The target is a maximum atomic spin moment of 6.745 μB, with a tolerance of 0.200 μB, and the candidates are 16 crystals of space group P-3m1. Their maximum atomic spin moment is calculated one by one with PBEsol in VASP 6.6.1.

Earlier calculations provide the mean nearest-neighbour distance of each candidate, and the table below summarises them.

| candidate | mean nearest-neighbour distance (Å) |
|---|---|
| CdCu2SnO4 | 1.8997 |
| Ni2Pt | 2.4855 |
| MnPd9Pt2 | 2.7220 |
| TiVCrN3 | 2.0514 |
| SrEuAu2As2 | 2.7963 |
| Nd2TeO2 | 2.4869 |
| TiCrN2 | 2.0584 |
| GdLuO3 | 2.2546 |
| Fe5Pt | 2.5013 |
| Ho2TeO2 | 2.4411 |
| YMn2Sb2 | 2.6869 |
| CaMn2As2 | 2.4735 |
| Mn3Te2Se | 2.6926 |
| Na2NiO2 | 2.1172 |
| AlFe2Co3 | 2.4209 |
| NaVS2 | 2.5254 |

Among crystals of space group P-3m1, earlier results show that those with a larger mean nearest-neighbour distance mostly also have a larger maximum atomic spin moment. This trend guided the choice of candidates.

1. The search begins with Na2NiO2, for which the calculation gives 0.983 μB.
2. Since the result lies below the target, the next candidate should have a larger mean nearest-neighbour distance. This is SrEuAu2As2, with 2.7963 Å, and its calculation gives 6.563 μB.

This crystal is therefore the one that was sought, found after two runs.